## Screening films that contain lead for a target ionisation energy

Which of 12 films that contain lead has an ionisation energy of 5.28 eV, within 0.03 eV? The ionisation energy is calculated for one candidate at a time, with PBE in VASP. The band gap of every candidate is known from earlier calculations. We list them below.

| candidate | crystal structure | film | band gap (eV) |
|---|---|---|---|
| PbSbAsO6(11-20) | P312 | 7.8 Å | 2.5 |
| CdPbSeS(11-20) | R3m | 4.2 Å | 1.9 |
| SiPbC2(11-20) | P6_3mc | 3.4 Å | 0.5 |
| PbSe(110) | rock salt | 15.4 Å | 0.3 |
| MgPbTeSe(11-20) | R3m | 6.4 Å | 0.8 |
| PbS(10-10) | P6_3mc | 10.7 Å | 0.8 |
| MgPbO2(100) | P4/nmm | 9.6 Å | 1.4 |
| SnPbSeS(11-20) | R3m | 8.5 Å | 1.1 |
| Pb2SeS(11-20) | R-3m | 4.3 Å | 1.7 |
| MgPbSeS(11-20) | R3m | 4.0 Å | 2.5 |
| SnPbTe2(110) | P4/mmm | 16.2 Å | 0.3 |
| PbSnS2(11-20) | R-3m | 4.2 Å | 1.5 |

For films that contain lead, earlier results link the band gap and the ionisation energy. A larger band gap mostly means a higher ionisation energy. The choice of candidates follows this rule.

We start with SiPbC2(11-20), which gives 4.74 eV. The value falls short of the target. SnPbSeS(11-20), whose band gap is larger at 1.1 eV, is calculated next. It gives 4.51 eV. The result for SnPbSeS(11-20) moved away from the target, against the rule of thumb. So the band gap is not all that counts. The search goes on. Since the value is too low, we move to a larger band gap. The candidate is CdPbSeS(11-20) (1.9 eV), which gives 5.29 eV. The value fits the target within the tolerance. The search ends after three runs.